The search looks among 11 crystals of space group P4/mmm for one with a formation energy of −1.4938 eV/atom, to within 0.0900 eV/atom. Candidates are calculated one after the other with PBEsol in GPAW 26.7.0. The table below gives the mean atomic mass of every candidate, which is known in advance.

| candidate | mean atomic mass (u) |
|---|---|
| Ti2NbRu3 | 82 |
| Ba2TaIrO6 | 74 |
| La2MgTiO6 | 45 |
| RbHf2PCl6 | 69 |
| InAg6Sn | 110 |
| NiRu | 80 |
| Fe5Ni2Pt3 | 98 |
| ZrGeO4 | 38 |
| TiCdSeO2 | 54 |
| Cs4SnPbCl12 | 71 |
| LiTlI2 | 116 |

The choice is guided by a trend seen in earlier results for crystals of space group P4/mmm: those with a higher mean atomic mass mostly show a higher formation energy.

1. The first candidate is Ti2NbRu3, with a formation energy of −0.5619 eV/atom.
2. Too high, so TiCdSeO2 is tried next, with a lower mean atomic mass of 54 u. Its result is −1.6542 eV/atom.
3. Since the value is too low, the search turns to a higher mean atomic mass, choosing Cs4SnPbCl12 (71 u). It gives −1.5248 eV/atom.

This crystal is the one that was looked for, so the search ends after three runs.